## Screening crystals that contain titanium for a target density

Target: a density of 10.86 g/cm³, within 0.20 g/cm³, among 9 crystals that contain titanium. Each candidate is calculated separately with PBEsol in VASP. The mean atomic mass is already known for each candidate:

```
candidate   structure  mean atomic mass (u)
TiTaCrN3        P-3m1                    54
Ti3VO6             R3                    29
ZrHf2Ti2N5       Imm2                    61
HfTiO4           Pnc2                    48
TiCrAlC          P3m1                    35
TiFe2BiO6          R3                    46
HfTi3Se8           P1                    79
ZrTi2CoSi4       Pmm2                    45
Hf4Ti3N7         C2/m                    68
```

Among crystals that contain titanium, a higher mean atomic mass has mostly gone with a higher density in earlier results, so the search uses that as a guide.

Starting with TiTaCrN3, the calculated density is 9.45 g/cm³. That's too low, so next is a crystal with a higher mean atomic mass: ZrHf2Ti2N5, at 61 u. It gives 9.54 g/cm³. The result is below the target, so the next candidate should have a higher mean atomic mass. Hf4Ti3N7 has 68 u and comes out at 10.72 g/cm³. So this crystal is the one, and no further candidates need checking.